### How biaxial strain in the (0001) plane controls the maximum atomic spin moment of MnSbS3 (R-3)

Goal of this search: a maximum atomic spin moment of 2.42 μB for MnSbS3 (R-3), with a tolerance of 0.01 μB. The setting varied is biaxial strain in the (0001) plane. Calculations use rVV10 in the unnamed plane-wave code. For this search, the available settings are -2.4, -1.6, -0.8 and 0 %. Values in between cannot be calculated.

At 0 %, the first run gives 2.53 μB. Because the first run sat at the end of the range and came out too high, only one side can be searched. -0.8 % is tried next. It yields 2.49 μB.

The linear estimate from the last two runs is -2.20 %. Nearest to that is -2.4 %, which gives 2.42 μB. Close enough. The target of 2.42 μB is reached, and the search ends after three runs.